Screening crystals of three elements for a target electronic permittivity

Goal: among 14 crystals of three elements, find one with an electronic permittivity of 2.858 within 0.300. Each candidate is calculated in turn with LDA using Quantum ESPRESSO.

Earlier calculations give the band gap of each candidate:

| candidate | band gap (eV) |
|---|---|
| GaAlP2 (P3m1) | 1.349 |
| InAlN2 (R-3m) | 2.031 |
| K3NaS2 (Fd-3m) | 1.680 |
| LiTaO3 (R3c) | 3.780 |
| CaHF (half-Heusler) | 4.415 |
| ScInN2 (P3m1) | 1.559 |
| LiNbO3 (R3c) | 3.475 |
| Sr2IBr3 (P-6m2) | 2.910 |
| Li4HI3 (Pm-3m) | 3.356 |
| MgZnO2 (P-4m2) | 2.045 |
| InAlN2 (P-6m2) | 0.889 |
| Na3PS4 (P-42_1c) | 1.960 |
| TiPtSi (half-Heusler) | 0.894 |
| ScInN2 (Pmmn) | 1.686 |

The choice is guided by earlier results for crystals of three elements: where the band gap is larger, the electronic permittivity is mostly lower.

With GaAlP2 as the starting point, the result is 9.506.

Above target, so the search moves to a larger band gap: LiNbO3 at 3.475 eV gives 5.585.

With the value too high, CaHF is tried next for its larger band gap of 4.415 eV. Result: 3.002.

That matches the target of 2.858, so this is the crystal the search was looking for. Total: three runs.